Our question is which of 9 crystals that contain indium has an effective hole mass equal to 2.605 mₑ, within a tolerance of 0.020 mₑ. We answer it by calculating one candidate at a time, with LDA in FLEUR. All structures had been relaxed beforehand, using PBE. For each candidate, the minimum direct gap is known from earlier calculations and is shown below.

| candidate | structure | minimum direct gap (eV) |
|---|---|---|
| ScInN2 | P-3m1 | 1.03 |
| InTlTe2 | I4/mcm | 0.65 |
| Sc3In2N5 | C2/m | 1.57 |
| InBN2 | P3m1 | 0.80 |
| Y2GaInN4 | I-4m2 | 1.51 |
| AlInO3 | R3c | 2.19 |
| ScAlInN3 | Imm2 | 1.84 |
| YScInN3 | I4mm | 0.60 |
| Y2ScInN4 | I-4m2 | 0.74 |

For crystals that contain indium, earlier results suggest a simple rule: where the minimum direct gap is larger, the effective hole mass is mostly larger as well. We let this rule guide the search.

A first calculation is made for YScInN3. The result is 0.369 mₑ. Because this is too low, the next run is for AlInO3, a crystal with a larger minimum direct gap (2.19 eV). It yields 2.618 mₑ. This meets the target: AlInO3 gives 2.618 mₑ. The search required two runs.